Which pressure sets the lattice parameter a of CoSi (P2_13) to a given value

The aim is the pressure at which CoSi (P2_13) has a lattice parameter a of 4.45 Å (tolerance 0.01 Å). Runs were done with RPBE in GPAW. Only 0, 4, 8 and 12 GPa can be run, and nothing in between.

Starting at 12 GPa gives 4.39 Å.

The last value is too low, and pressure usually shortens the lattice parameters. The next setting is therefore 4 GPa, with a result of 4.44 Å.

That is close enough to 4.45 Å to be within the tolerance, so no further runs are needed.